The aim here is to find the thickness of a film with (010) faces that gives TaVO5 (P2_1/m) a mean nearest-neighbour distance of 1.760 Å, within 0.001 Å. All runs use PET-MAD-S 1.6, in UPET. Values can be obtained at 3.7, 5.6, 7.5 and 9.3 Å, but not in between.

The first run, at 9.3 Å, gives 1.777 Å.

Too high a result at the end of the range leaves only one direction open. The first run gave such a result. The next run therefore uses 5.6 Å. It yields 1.760 Å. That is within the tolerance, so no further run is needed.